# Setting the band gap of MgZnCd2S4 (P3m1) by share of Cd replaced by Hg

At what share of Cd replaced by Hg does the band gap of MgZnCd2S4 (P3m1) reach 1.6 eV, within 0.1 eV? Calculations with PBEsol in VASP 6.6.1 answer this. Calculations can be done for 0, 33.3, 50, 83.3 and 100 % and for no other setting.

At 83.3 %, the result is 0.7 eV. The value is too low, and one point gives no direction. A second run at 100 % gives 0.6 eV. The value moved away from the target. The next run is at 50 %, on the other side. It gives 1.0 eV. The value moved toward the target but did not reach it. A run further on, at 33.3 %, gives 1.2 eV. The direction was right, the step too small. Next is 0 %, which gives 1.6 eV. The target is met at 0 %, with 1.6 eV. That took five runs in total.

All runs described above appear below, in order.

```
share replaced (%),band gap (eV)
83.3,0.7
100,0.6
50,1.0
33.3,1.2
0,1.6
```